Our question concerns GaBAs2 (R3m): what biaxial strain in the (0001) plane brings its minimum direct gap to 1.566 eV, give or take 0.010 eV? To find out, we run PBE0@PBE calculations in GPAW 26.7.0. Before these calculations, all structures were relaxed with a different method, r2SCAN. The set of possible settings is fixed: runs can be made at 0, +0.8, +1.6 and +2.4 %, but not at any other value.

A first run at 0 % gives a value of 1.747 eV. Since the first run already sat at an end of the range and came out too high, the search can only move the other way. +1.6 % gives 1.560 eV. This result is within the tolerance, which completes the search. An interpolation between the runs places the exact value of 1.566 eV at about +1.549 %.